Our question concerns MoC (WC type): which pressure yields a volume per atom of 10.14 Å³ within 0.02 Å³? We proceed by running PET-OMat-S calculations in UPET 0.3.1. Calculations are available only at 0, 3, 6, 9 and 12 GPa, so the answer has to be one of these settings.

We begin at 6 GPa and obtain 10.22 Å³.

With the value too high, the relevant fact is that pressure lowers the volume per atom. Accordingly the next run uses 9 GPa, giving 10.14 Å³.

This is within the tolerance, so the search ends here.